**Solution: choosing one of the crystals of space group C2/m by its mean nearest-neighbour distance**

I search 11 crystals of space group C2/m for a mean nearest-neighbour distance of 2.42 Å, allowing 0.05 Å. One candidate at a time, I compute the mean nearest-neighbour distance with r2SCAN in the unnamed plane-wave code. For every candidate the mean atomic mass is known beforehand:

| candidate | mean atomic mass (u) |
|---|---|
| TiAl4Mo | 42.0 |
| In5Ag2 | 112.8 |
| Sc2Si2O7 | 23.5 |
| Ni3Se4 | 70.3 |
| Ti4Mo3N7 | 41.2 |
| ZnGeO3 | 37.2 |
| LaCO | 55.6 |
| LaInCu2O4 | 55.6 |
| MgAl3B8 | 16.0 |
| Sc4AlGaN6 | 30.0 |
| Pb5SeS4 | 124.3 |

Among crystals of space group C2/m, a higher mean atomic mass has mostly gone with a larger mean nearest-neighbour distance in earlier results, and this guides my choice.

1. The first candidate is Sc4AlGaN6. Its mean nearest-neighbour distance is 2.17 Å.
2. Too low. I move to a higher mean atomic mass and choose LaCO (55.6 u), which gives 2.02 Å.
3. The value for LaCO moved the wrong way. The mean atomic mass is clearly not the only thing that counts, and I continue. To bring the value up I need a higher mean atomic mass, so I calculate Ni3Se4 (70.3 u) and find 2.41 Å.

This crystal meets the requirement, and the search ends.